Task: find the pressure at which CsScTl2F6 (I4/m) has a lattice parameter c of 9.4227 Å (tolerance 0.0100 Å). Method: r2SCAN, in VASP 6.6.1. Runs can be made only at 0, 2, 4 and 8 GPa.

First run, at 0 GPa: 9.6573 Å. The value is too high. Given that pressure usually shortens the lattice parameters, the appropriate next setting is 2 GPa. The run with 2 GPa gives 9.5902 Å.

By a straight line through the last two points, the target lies at about 7.0 GPa. Next run at 8 GPa, the nearest possible setting, gives 9.4241 Å. The result lies within the tolerance around the target 9.4227 Å. The search stops after three runs.